Calculations with revTPSS in VASP are used to find the thickness of a hydrogen-capped film with (10-10) faces at which Si3Sn (P-3m1) has a band gap of 0.286 eV, to within 0.050 eV. All calculations were performed on structures relaxed with PBE. Calculations are available for 3.5, 7, 10.5 and 14 Å only.

The search is started at 14 Å, which gives 0.192 eV. The first run was made at the extreme setting and gave a value that is too low, so only settings on one side remain. The next run, at 7 Å, gives 0.576 eV. The target lies between the results at 7 Å and 14 Å, so 10.5 Å, which lies between them, is tried next. It gives 0.317 eV. This result lies within the tolerance, so no further runs are made.